## Finding the pressure that gives AlPt (P2_13) a target lattice parameter a

Calculations with PBEsol in VASP are used to find out at which pressure the lattice parameter a of AlPt (P2_13) equals 4.832 Å, to within 0.003 Å. Calculations are possible at 0, 2.5, 5 and 7.5 GPa. Settings in between these values are not covered.

The first run, at 0 GPa, gives 4.868 Å.

A result that is too high can be corrected with a known relation, namely that pressure usually shortens the lattice parameters. Following it, the search continues at 5 GPa, which gives 4.831 Å.

This result is within the tolerance, so the search ends here.